Here the task is to tune the thickness of a film with (110) faces until the work function of TiAlCoRu (F-43m) is 4.482 eV, within 0.005 eV. The runs are done with r2SCAN in VASP 6.6.1. You can only run the calculation at the following settings: 4.2, 6.3, 8.3 and 10.4 Å.

Starting at 4.2 Å, we obtain 4.587 eV. Our first run sat at the end of the range of settings, and its value came out too high. Only settings on one side remain, so we try 6.3 Å next, which gives 4.508 eV. This is an improvement, but not yet enough, so we continue to 8.3 Å and get 4.497 eV. We are closer now, but still short of the target. Going further to 10.4 Å gives 4.481 eV. The target is reached at 10.4 Å, with 4.481 eV. In total, four runs were made.